**Crystals that contain aluminium: screening by formation energy**

Target: a formation energy of −1.39 eV/atom (within 0.05 eV/atom) among 11 crystals that contain aluminium. Candidates are calculated one at a time with PBEsol using VASP. The following values of volume per atom come from earlier calculations on the candidates.

| candidate | volume per atom (Å³) |
|---|---|
| TiNbAl3IrRu4 (Amm2) | 14.0 |
| Al8Si3C3 (Cm) | 14.9 |
| AlCoPt (half-Heusler) | 15.8 |
| Al2GaBP4 (Cm) | 18.0 |
| Y3Al4N7 (C2/m) | 11.3 |
| Ga3AlN4 (Cm) | 11.1 |
| Al4CoPt (P4/mmm) | 16.0 |
| Al6GaAs6N (Cm) | 20.5 |
| NbAl2Ir (I-4m2) | 15.1 |
| AlGa3P4 (R3m) | 20.2 |
| YTi2AlN4 (P-42m) | 12.8 |

Among crystals that contain aluminium, a larger volume per atom has mostly gone with a higher formation energy in earlier results. The choice of the next candidate relies on this, within crystals that contain aluminium only.

First candidate: AlGa3P4, giving −0.45 eV/atom. Above target, so a smaller volume per atom is needed. TiNbAl3IrRu4, at 14.0 Å³, gives −0.69 eV/atom. The next candidate, Y3Al4N7, has a smaller volume per atom of 11.3 Å³ and gives −1.41 eV/atom. The search stops here, since this crystal meets the target. Total: three runs.